**K4NaCl5 (C2/m): reaching a target band gap by varying the biaxial strain in the (001) plane**

We vary the biaxial strain in the (001) plane for K4NaCl5 (C2/m). The goal is a band gap of 6.157 eV, within 0.009 eV. The calculations use HSE06@PBE in GPAW 26.7.0. Before these calculations, all structures were relaxed with PBE. Only a fixed set of settings is available. These are -2, -1, 0, +1 and +2 %.

We begin with 0 %. This gives 6.285 eV. Too high so far. A single run cannot show the direction. We therefore try +1 %, which gives 6.221 eV. The last two runs give a linear estimate of about +2.0 %. The nearest available setting is +2 %. There we get 6.157 eV. This value is close enough to the target. No further runs are needed.